### Finding the biaxial strain in the (001) plane that gives KLaTi2O6 (Amm2) the wanted density

Let's find which biaxial strain in the (001) plane brings the density of KLaTi2O6 (Amm2) to 5.103 g/cm³, within 0.008 g/cm³. The calculations use PBE in Quantum ESPRESSO 7.5. The set of possible runs is limited to -3, -2, -1 and 0 %.

Our first setting is 0 %, and it gives 4.992 g/cm³.

The current value is too low. It is known that stretching a crystal usually lowers its density. Following that, the next setting is −1 %, with a result of 5.047 g/cm³.

If we draw a straight line through the last two runs, it reaches the target at about −2.0 %. The nearest setting we can use is −2 %, and that gives 5.104 g/cm³.

That is within the tolerance, so the search ends here, after three runs.